We searched for the pressure that brought the mean nearest-neighbour distance of Y2Ti2S2O5 (I4/mmm) to 2.114 Å, within 0.002 Å, using PET-MAD-S 1.6+D3(BJ) calculations performed with UPET. The grid of settings comprised 0, 4, 8 and 12 GPa only.

At 12 GPa, the initial calculation yielded 2.100 Å. The result was too low. It is known that pressure usually brings the atoms closer together. The search therefore moved to 4 GPa, and this run gave 2.128 Å. From the last two points, a linear estimate put the target at roughly 8.0 GPa. The closest setting, 8 GPa, was used next and gave 2.113 Å. The run at 8 GPa gave 2.113 Å, which met the target of 2.114 Å.

Each calculation reported in this section appears in the table below, in the order in which it was run.

| pressure (GPa) | mean nearest-neighbour distance (Å) |
|---|---|
| 12 | 2.100 |
| 4 | 2.128 |
| 8 | 2.113 |